Task: find which of 13 crystals that contain scandium has a volume per atom of 10.90 Å³ within 0.40 Å³, calculating the volume per atom with PBEsol in Quantum ESPRESSO for one candidate at a time. Already available for all candidates is the mean atomic mass:

| candidate | mean atomic mass (u) |
|---|---|
| ScInN2 (P-4m2) | 46.95 |
| ScSi (Cmcm) | 36.52 |
| Sc3GaN4 (R-3m) | 32.58 |
| ScZnCdCuS4 (I-4) | 51.82 |
| ScPbS2 (P4/mmm) | 79.07 |
| ScCr2CuSe6 (R3) | 68.63 |
| Sc4Cu3AgO8 (R-3m) | 37.90 |
| BaScGeF (P4/nmm) | 68.48 |
| ScAlN2 (Pna2_1) | 24.99 |
| YScN2 (I4_1/amd) | 40.47 |
| ScCu2Si2 (I4/mmm) | 45.64 |
| Ca2ScBiO6 (P4/mmm) | 43.01 |
| ScPO4 (Cmmm) | 23.32 |

Among crystals that contain scandium, a higher mean atomic mass has mostly gone with a larger volume per atom in earlier results, and the choice follows this. For Ca2ScBiO6, tried first, the volume per atom comes out at 13.66 Å³. Above the target, so a lower mean atomic mass is needed: Sc3GaN4, at 32.58 u, gives 10.70 Å³. The result meets 10.90 Å³ within the tolerance, and this crystal is the one looked for.